Which pressure gives CF4 (C2/c) the wanted band gap

To find the pressure at which the band gap of CF4 (C2/c) is 9.91 eV, within 0.04 eV, I ran a series of calculations with SOGGA in VASP. Before these calculations, the structures were relaxed with HSE06+D3. The settings open to us are 0, 2, 4 and 8 GPa, and no other values can be run.

My starting point was 0 GPa, and the result there was 9.35 eV. Since the starting run sat at the extreme end of the range and its result was already too low, the search could only move the other way. I tried 2 GPa next and got 9.71 eV.

On a straight line through the previous two points the target falls at about 3.1 GPa. Taking the nearest setting, 4 GPa, gave 9.92 eV. Since this lies within the tolerance, the search was complete after three runs.